This page follows a search among 9 crystals that contain tin for a volume per atom of 17.22 Å³, within 0.30 Å³. Each candidate gets its own PBE calculation in VASP. For each candidate we already know the mean atomic mass, as listed below.

| candidate | mean atomic mass (u) |
|---|---|
| Cd2SnF6 (Cmmm) | 50.84 |
| Ni4AgAuSn2 (P4/mmm) | 97.13 |
| YFe4Co2Sn6 (Immm) | 87.88 |
| La3Co2Sn7 (Cmmm) | 113.80 |
| BaSn2PbO6 (I-42m) | 67.79 |
| La3In2Co4Sn2 (Immm) | 101.77 |
| Ge4SnC3 (P3m1) | 55.66 |
| HfSnC2 (P3m1) | 80.31 |
| Zn2SnPb (Pm) | 114.17 |

We choose candidates using a trend from earlier results for crystals that contain tin: where the mean atomic mass is higher, the volume per atom is mostly larger. We begin with HfSnC2 and obtain a volume per atom of 16.20 Å³. Too low, so we pick YFe4Co2Sn6, with a higher mean atomic mass of 87.88 u, and get 17.26 Å³. The search therefore ends with this crystal as the one we are looking for.